Adjusting the strain along [001] under uniaxial stress to reach a wanted minimum direct gap in BaTi2PbO6 (Pmm2)

The minimum direct gap of BaTi2PbO6 (Pmm2) depends on the strain along [001] under uniaxial stress. We look for the strain along [001] under uniaxial stress at which it equals 2.642 eV, within 0.010 eV. All runs use r2SCAN in VASP. All crystal structures had been optimized with PBEsol before the calculations. The allowed settings are -2, -1, 0, +1 and +2 %, and no others.

Start with a run at −1 %. This gives 2.489 eV.

That is too low. A single point does not show the trend. A run at 0 % gives 2.537 eV.

A straight line through the last two runs reaches the target at about +2.2 %. The nearest available setting is +2 %. It gives 2.639 eV.

The result agrees with the target 2.642 eV within the tolerance. We stop after three runs.